To find a minimum direct gap of 0.6 eV within 0.1 eV among 12 crystals of two elements, the candidates are calculated one by one with HSE03 in VASP 6.6.1. Structural relaxation preceded these calculations and was performed with r2SCAN. The mean atomic mass of each candidate is already known and is listed below.

```
candidate          mean atomic mass (u)
Ta2O5 (Cmmm)                         63
CuI (zinc blende)                    95
PdS (P4_2/m)                         69
TiO2 (P4_2/nmc)                      27
SrS (rock salt)                      60
SnC (zinc blende)                    65
SiC (P6_3mc)                         20
BN (zinc blende)                     12
IrSb3 (Im-3)                        139
Si9C (I-4)                           26
Al2Ru (Fddd)                         52
Si7Ge9 (Cm)                          53
```

For crystals of two elements, earlier results indicate that the mean atomic mass and the minimum direct gap mostly move in opposite directions: a higher mean atomic mass tends to accompany a smaller value of minimum direct gap. The choice of candidates follows this.

The search starts with BN, whose minimum direct gap comes out as 10.3 eV. Because the result is too high, IrSb3 is calculated next. Its mean atomic mass of 139 u is higher, and it yields 0.5 eV. This crystal fulfils the condition, which concludes the search.